Among 8 point defects in crystals that contain sulfur, one with a gap between filled and empty levels of 3.25 eV within 0.08 eV is searched for. Each candidate is calculated in turn with r2SCAN0 using the unnamed plane-wave code. For each candidate, the distance to the site's neighbours from previous calculations is shown in the table below.

```
candidate	crystal structure	defect	mean distance to neighbours (Å)
Cu2HgGeS4	Pmn2_1	Si-doped, cell of 32 atoms	2.137
Ag3SO4F	P-43m	Na-doped, cell of 36 atoms	2.392
ZnS	P6_3mc	Hg-doped, cell of 32 atoms	2.497
AlAgS2	P3m1	25% Se	2.481
LaGaS2O	Pbcm	As-doped, cell of 40 atoms	2.322
CdCu2SiS4	Pmn2_1	Sb-doped, cell of 32 atoms	2.475
CdS	wurtzite	Ca-doped, cell of 36 atoms	2.683
Cu2ZnSnS4	I-4	Ru-doped, cell of 40 atoms	2.339
```

Among point defects in crystals that contain sulfur, a larger distance to the site's neighbours has mostly been found together with a larger gap between filled and empty levels in earlier calculations, and the search is guided accordingly. A gap between filled and empty levels of 1.60 eV is obtained for Sb-doped CdCu2SiS4, the first candidate. This is too low, so a crystal with a larger distance to the site's neighbours is taken next: Ca-doped CdS, with 2.683 Å. It gives 3.27 eV. This matches 3.25 eV within the tolerance, so the search is concluded with this crystal.